Share of Te replaced by S required for a given longitudinal speed of sound of Zn4Te3Se (P-43m)

At what share of Te replaced by S does Zn4Te3Se (P-43m) have a longitudinal speed of sound of 3.90 km/s, within 0.07 km/s? Calculations with PBEsol+D3(BJ) in SIESTA answer this. Calculations are available only at the following settings: 0, 33.3, 66.7 and 100 %.

At 66.7 %, the starting point, the result is 4.61 km/s. Too high, and with only one point the trend is unknown. A run at 0 % gives 3.87 km/s. The search is complete after two runs, since the result lies within the tolerance. An exact value of 3.90 km/s corresponds, by interpolation, to about 2.7 %.